For Zr2Au (I4/mmm), a density of states near the Fermi level of 1.67 states/eV per atom is wanted, within 0.04 states/eV per atom. The thickness of a film with (001) faces that gives it is found from PBE calculations in CP2K. For the structures, an earlier relaxation with LDA was used. Available settings: 5.7, 11.4, 17.1 and 22.8 Å. No other settings can be run.

At 17.1 Å, a first value of 0.96 states/eV per atom is obtained. This result is too low. To find the direction, a second run is needed. At 11.4 Å, it gives 1.25 states/eV per atom. The direction was right, but the step was too short. The next run is made at 5.7 Å. The result is 1.68 states/eV per atom. The result is close enough to 1.67 states/eV per atom, and the search is complete.